# Biaxial strain in its plane as a control on the mean nearest-neighbour distance of NbSeS (single layer)

Using PBE in CP2K 2026.2, we look for the biaxial strain in its plane that brings the mean nearest-neighbour distance of NbSeS (single layer) to 2.523 Å, allowing a tolerance of 0.001 Å. It should be kept in mind that the calculations were restricted to -1, -0.5, 0, +0.5 and +1 %.

Starting at 0 %, the result is 2.527 Å. The current value is too high, and the physics offers a clear guide here: stretching a crystal usually moves its atoms apart. Following this, the search turns to −0.5 %, where the value is 2.523 Å. The value falls within the tolerance, and the search stops here, having used two runs.